For SiGe (Cm), the shear strain between [010] and [001] giving a band gap of 0.706 eV, within 0.020 eV, was sought. The runs used r2SCAN in VASP 6.6.1. The calculations used structures previously relaxed with PBE. Runs were available for 0, +1.5, +3 and +4.5 %, and only for these.

At 0 %, the starting point, the result was 0.770 eV.
The first run used a setting at one end of the range and gave a value that was too high. The search therefore moved to the only side left and tried +1.5 %, which gave 0.694 eV.
With this the target of 0.706 eV was met within the tolerance, and the search stopped.
Interpolation between the runs put exactly 0.706 eV at about +1.26 %.